In this part we want to find which of 9 crystals that contain aluminium has a formation energy of -0.522 eV/atom, within 0.100 eV/atom. The formation energy is calculated for one candidate at a time with r2SCAN in VASP.

Here are the mean nearest-neighbour distances of all the candidates, as found in earlier calculations.

```
candidate          mean nearest-neighbour distance (Å)
NaAlSiO4 (P6_3)                                  1.748
Al4PN3 (Pm)                                      1.944
Al5CuIr (Cm)                                     2.574
AlInAs2 (P-4m2)                                  2.514
Zn2Al3GaO8 (R-3m)                                1.925
AlPS4 (I-4)                                      2.085
ScAl2InO6 (P-3m1)                                1.923
AlCo6P4 (P-6m2)                                  2.242
Al5Ga3Au4 (P-43m)                                2.598
```

To pick candidates, we used a trend from earlier results for crystals that contain aluminium. There, a larger mean nearest-neighbour distance mostly comes with a higher formation energy.

We started with ScAl2InO6, which gives -3.101 eV/atom.

The value is below the target, so we picked Al5Ga3Au4, which has a larger mean nearest-neighbour distance (2.598 Å). Its result is -0.395 eV/atom.

A linear estimate based on the last two results gives a mean nearest-neighbour distance of about 2.566 Å. Of the remaining crystals, Al5CuIr is closest at 2.574 Å, and its result is -0.360 eV/atom.

This goes against the rule of thumb: Al5CuIr takes us further from the target. Clearly the mean nearest-neighbour distance does not decide everything, so we continued. Since the result is too high, the next candidate has a smaller mean nearest-neighbour distance. I chose AlInAs2 (2.514 Å), which gives -0.500 eV/atom.

This crystal fits the target of -0.522 eV/atom, and the search ends after four runs.